We seek, among 8 point defects in crystals that contain titanium, a crystal with a defect formation energy of 2.840 eV. A deviation of 0.100 eV is accepted. Each candidate is calculated separately with PBE, using GPAW.

The maximum shift of a host atom of each candidate is known from earlier calculations. The values are listed below.

| candidate | crystal structure | defect | max. shift of a host atom (Å) |
|---|---|---|---|
| Ti2SiGe | Pmmm | H interstitial, cell of 33 atoms | 0.177 |
| Hf2TiC3 | P-3m1 | Ti-on-Hf antisite, cell of 24 atoms | 0.048 |
| La2TiBiO6 | R3 | La vacancy (site 2 of 2), cell of 29 atoms | 1.436 |
| TiTaSi4 | P2_1/m | Si vacancy (site 4 of 4), cell of 23 atoms | 0.144 |
| Ti2Si3C5 | P3m1 | C vacancy (site 2 of 5), cell of 29 atoms | 0.202 |
| Ti6Al16Ir7 | Fm-3m | Ti-on-Al antisite (13-fold site), cell of 29 atoms | 0.044 |
| HfTiGa4 | I-4m2 | Ga vacancy (next to 6 Ga, 4 Hf and 2 Ti), cell of 23 atoms | 0.158 |
| TiCoSi2Ge2 | R3m | Co-on-Ti antisite, cell of 24 atoms | 0.116 |

The choice is guided by a trend. For point defects in crystals that contain titanium, those with a larger maximum shift of a host atom mostly show a higher defect formation energy.

1. The starting candidate is the Si vacancy in TiTaSi4. The value obtained is 0.376 eV.
2. The value is too low. A larger maximum shift of a host atom is called for, so the La vacancy in La2TiBiO6 comes next (1.436 Å). The result is 3.855 eV.
3. The result lies above the target. We therefore turn to a crystal with a smaller maximum shift of a host atom: the C vacancy in Ti2Si3C5, at 0.202 Å. Its value is 2.543 eV.

The search ends here without a match. The results so far, together with the rule that guided the search, place the wanted crystal at a maximum shift of a host atom between 0.202 Å and 1.436 Å. None of the untried candidates lies in that range. The closest result was that of the C vacancy in Ti2Si3C5, at 2.543 eV.